We determine the biaxial strain in the (0001) plane at which the Fermi velocity of PtMo (WC type) reaches 5.78 ×10⁵ m/s to within 0.01 ×10⁵ m/s, using PBEsol calculations in VASP 6.6.1. The settings considered here are limited to -3, -2, -1 and 0 %.

An initial run at 0 % yields 5.70 ×10⁵ m/s. Because the first run, performed at the limiting setting, fell short of the target, the search is confined to one side, and -1 % is evaluated next, yielding 5.78 ×10⁵ m/s. This value meets the target within the tolerance, and no further calculations are required.